**Searching crystals of space group Imm2 that contain tellurium for a wanted value of volume per atom**

The target was a volume per atom of 31.4 Å³, with a tolerance of 0.2 Å³, and the candidates were 9 crystals of space group Imm2 that contain tellurium. Each run used LDA in CP2K and covered a single candidate. For every candidate, the mean atomic mass had been known beforehand. The table below gave it.

```
candidate     mean atomic mass (u)
Sn2Pb3Te3Se2                 140.0
GeSb2Te2Se2                  104.2
Cd5TeSeS3                     86.5
Hg5TeSe2S2                   135.3
Zn5TeSeS3                     63.0
Cd2HgTe2S                    118.8
Hg5Te2Se2S                   144.8
Hg5TeSeS3                    130.6
CdHg2Te3                     149.4
```

Earlier data on crystals of space group Imm2 that contain tellurium showed a higher mean atomic mass mostly paired with a larger volume per atom. The next candidate was chosen with this in mind.

The search started with Sn2Pb3Te3Se2. Its volume per atom was 29.5 Å³. The last value fell short of the target, so CdHg2Te3, with its higher mean atomic mass of 149.4 u, was calculated next, giving 33.8 Å³. Treating the last two results as lying on a straight line suggested a mean atomic mass of about 144.2 u, so Hg5Te2Se2S, with 144.8 u, was calculated next, yielding 29.6 Å³. After three runs, the search was stopped. The results gathered and the guiding rule placed the mean atomic mass of the wanted crystal between 144.8 u and 149.4 u, but no remaining candidate had a value there. Of the crystals computed, Hg5Te2Se2S came closest, with 29.6 Å³.